Adjusting strain along [001] under uniaxial stress to reach a given transverse strain in Mn3CrO8 (C2/m)

Task: find the strain along [001] under uniaxial stress at which the transverse strain of Mn3CrO8 (C2/m) reaches 0.305 %, within 0.060 %. Calculations with MACE-MPA-0 in MACE 0.3.16 answer this. The answer must come from runs at -1.6, -0.8, +0.8 and +1.6 %, since these are the only settings that can be computed.

At +1.6 %, the result is −0.587 %.
A crystal that is stretched in one direction usually shrinks across it. As the value is too low, −0.8 % is the next setting to try. It gives 0.330 %.
The target is met within the tolerance, which ends the search.
The interpolated setting for exactly 0.305 % is about −0.735 %.